Target: a formation energy of -0.6512 eV/atom for GaCd2AgS4 (I-42m), within 0.0040 eV/atom, reached by adjusting the share of S replaced by Se. Each run is an r2SCAN calculation in the unnamed code. Runs are restricted to the settings 0, 25, 50, 75 and 100 %.

A first run at 25 % gives -0.7149 eV/atom.

The result falls short of the target. To learn the direction, a second run is made at 75 %. It gives -0.6708 eV/atom.

The last two runs, joined by a straight line, point to about 97 %. At 100 %, the nearest available, -0.6512 eV/atom is obtained.

This is within the tolerance of the target, and the search ends.